At which biaxial strain in the (001) plane does the mean nearest-neighbour distance of Ca2FeCuO4 (P4/mmm) come to 2.04 Å, to within 0.01 Å? This is answered here by PBEsol calculations using GPAW 26.7.0. Calculations are available only at the settings 0, +1.2, +2.4 and +3.6 %.

A first calculation is made at +2.4 %, with the result 2.08 Å.
The current value being too high, the next setting is taken on the side indicated by the fact that stretching a crystal usually moves its atoms apart. At 0 %, 2.04 Å is found.
Agreement with the target within the tolerance is reached, and the search is closed, two runs having been made.